**How I picked one of the point defects in crystals that contain indium for its substitution energy**

I searched 16 point defects in crystals that contain indium for a substitution energy of 1.521 eV, with a tolerance of 0.100 eV, calculating one candidate at a time with r2SCAN in the unnamed code. Earlier calculations give the distance to the site's neighbours of each candidate, listed in the table below.

| candidate | crystal structure | defect | mean distance to neighbours (Å) |
|---|---|---|---|
| In4CuAg3Te8 | P-4 | Tl-doped, cell of 32 atoms | 2.90 |
| AlGa3In2As6 | P3m1 | Hg-doped, cell of 48 atoms | 2.62 |
| InNi3 | Cu3Au type | Pt-doped, cell of 32 atoms | 2.67 |
| In2SbAs | P3m1 | Bi-doped, cell of 36 atoms | 2.86 |
| InRh | CsCl type | Mg-doped, cell of 32 atoms | 2.78 |
| InB3Sb2P2 | R3m | Sn-doped, cell of 32 atoms | 2.44 |
| InAlN2 | I-42d | Pb-doped, cell of 32 atoms | 2.28 |
| AlGaInP3 | P3m1 | Zn-doped, cell of 24 atoms | 2.38 |
| Ba2In2O5 | Ima2 | Cd-doped, cell of 36 atoms | 2.28 |
| AlIn5As6 | Cm | Ge-doped, cell of 24 atoms | 2.58 |
| YScAlInO6 | R3 | Si-doped, cell of 40 atoms | 1.83 |
| NaSrIn3P4 | P-43m | Cd-doped, cell of 36 atoms | 2.54 |
| Ga2InAs2P | P3m1 | Mg-doped, cell of 24 atoms | 2.53 |
| Ti2In5 | P4/mbm | Zr-doped, cell of 28 atoms | 3.06 |
| LaInCu2 | Heusler | Pd-doped, cell of 32 atoms | 2.99 |
| GaInTe2 | I4/mcm | Si-doped, cell of 32 atoms | 2.56 |

In earlier results for point defects in crystals that contain indium, the ones with a larger distance to the site's neighbours mostly had a lower substitution energy, which is what I used here.

I started with Cd-doped NaSrIn3P4, which gives 0.858 eV. To bring the value up, Zn-doped AlGaInP3 is chosen for its smaller distance to the site's neighbours (2.38 Å). Result: 1.465 eV. That matches 1.521 eV, so this is the crystal I was after, found in two runs.